## Formation energy across crystals of four elements: locating a match

Here 10 crystals of four elements are searched for a formation energy of -2.70 eV/atom, within 0.09 eV/atom. PBEsol runs in the unnamed code take them one after another.

Below, the mean nearest-neighbour distance of each candidate, taken from earlier calculations.

| candidate | structure | mean nearest-neighbour distance (Å) |
|---|---|---|
| Ba3Zr2PbO9 | P-3m1 | 2.261 |
| ZrHf2Pb3O9 | P4mm | 2.133 |
| Al2TeSeS | Cc | 2.372 |
| HfTa3Se3O5 | Pmm2 | 2.152 |
| La2MgHfO6 | R3 | 2.119 |
| VWSn2S8 | C2/m | 2.396 |
| Lu2WMoO8 | Immm | 1.973 |
| Co3PdSi3Ge | R3 | 2.341 |
| Cr4InAuTe8 | F-43m | 2.704 |
| Sr3ZrOsO7 | I4mm | 2.141 |

The choice rests on earlier results for crystals of four elements. There, the formation energy is mostly higher where the mean nearest-neighbour distance is larger.

HfTa3Se3O5 comes first, with a formation energy of -1.94 eV/atom. Above target, so Lu2WMoO8 is chosen for its smaller mean nearest-neighbour distance of 1.973 Å. It yields -2.64 eV/atom. This is the crystal that was looked for.